Among 11 crystals that contain silicon, we looked for a minimum direct gap of 6.983 eV to within 0.080 eV, calculating one candidate at a time with PW91 in PySCF. Before these calculations, all structures had already been relaxed with PBEsol. The table below gives the known mean atomic mass of each candidate.

```
candidate  structure  mean atomic mass (u)
Si5SnC6         P3m1                    28
SiGe            P3m1                    50
SiO2        P4_12_12                    20
TiSi3O8         Cmmm                    22
SiSnC2          P3m1                    43
Si3SnC4         P3m1                    31
Si3Ge5          P3m1                    56
TiSi2C3         P3m1                    23
SiGe            R-3m                    50
Si5Ge3         P-43m                    45
CdSiCS          P3m1                    46
```

We used a trend from earlier results for crystals that contain silicon: those with a higher mean atomic mass mostly have a smaller minimum direct gap.

First calculated was SiGe (R-3m), with a minimum direct gap of 0.509 eV. This was too low, so a crystal with a lower mean atomic mass came next: SiO2, whose mean atomic mass is 20 u. It gave 6.963 eV. The result was within the tolerance, and the search ended with this crystal.